The task is to find, among 12 crystals of space group P4/mmm, a crystal with a bulk modulus of 164.4 GPa within 5.0 GPa. We calculate one candidate after another with MACE-MPA-0, using MACE 0.3.16.

Earlier calculations give the volume per atom of each candidate, as listed below.

```
candidate   volume per atom (Å³)
TiCrC2                     9.179
RbLaSn2O6                 13.990
BaCaRu2O6                 12.766
HfWO4                     10.812
V8CN                      12.454
NbCo2Rh                   13.147
WSeO6                     13.612
BaHfGa2O6                 11.728
Fe5Co2Ni3                 11.499
LaGeB12                   10.276
In2SbAs                   26.142
CrFe2CoNi8                11.157
```

To choose the next candidate, I rely on earlier results for crystals of space group P4/mmm: those with a larger volume per atom mostly have a lower bulk modulus.

For the first candidate, WSeO6, we obtain 128.5 GPa.

With the result below the target, we turn to a smaller volume per atom. The candidate HfWO4 has a volume per atom of 10.812 Å³ and gives 275.6 GPa.

A straight line through the last two results places the target at a volume per atom of about 12.929 Å³. Of the remaining candidates, BaCaRu2O6 comes closest (12.766 Å³), and it gives 167.7 GPa.

That is close enough to 164.4 GPa, and the search ends with this crystal.